The share of Ni replaced by Pd at which the lattice parameter b of Ni4Si3Ge (Pm) comes to 3.372 Å, within 0.005 Å, is sought. Calculations were performed with PBEsol in the unnamed code. No settings other than 0, 25, 50, 75 and 100 % were considered in the calculations.

First, a run at 100 % is performed, giving 3.475 Å. The extreme setting used first gave too high a value. Consequently, only the settings on one side were left to be tried, and the run with 75 % followed, yielding 3.436 Å. The last two runs, joined by a straight line, place the target at about 34 %. At 25 %, the nearest setting available, 3.375 Å is obtained. This value lies within the tolerance, so the search was concluded after three runs.

The runs are summarized in the following table in the order in which they were made.

\begin{tabular}{lr}
\hline
share replaced (\%) & b (Å) \\
\hline
100 & 3.475 \\
75 & 3.436 \\
25 & 3.375 \\
\hline
\end{tabular}